For GaSe (single layer) I look for the biaxial strain in its plane that brings the minimum direct gap to 2.67 eV within 0.06 eV. The runs are r2SCAN calculations done in VASP 6.6.1. Only the settings -1.2, 0, +1.2 and +2.4 % are open to calculation.

The run at 0 % comes first and gives 2.54 eV. The value is below the target. A single run does not tell me the direction, so I try +2.4 % next and get 1.98 eV. The direction was wrong. At -1.2 %, on the opposite side, the result is 2.84 eV. The target of 2.67 eV lies between the results for -1.2 % and 0 %, which are neighbouring settings, but neither result is within the tolerance. The closest is 0 %, with 2.54 eV. A straight line between the two results reaches the target at about -0.5 %.